For TiPtGe (half-Heusler), the Poisson's ratio depends on the share of Pt replaced by Ni. Runs with HISS in the unnamed code find the share of Pt replaced by Ni that gives 0.289, within 0.003. Calculations can be done at 0, 25, 50, 75 and 100 % and at no other setting.

The search starts at 75 %. The result is 0.279.

The value so far is too low. A second run follows at 25 %, to see which way to go. Result: 0.304.

The last two runs define a straight line. It meets the target near 55 %. The closest setting is 50 %, which gives 0.291.

This is close enough. The search stops.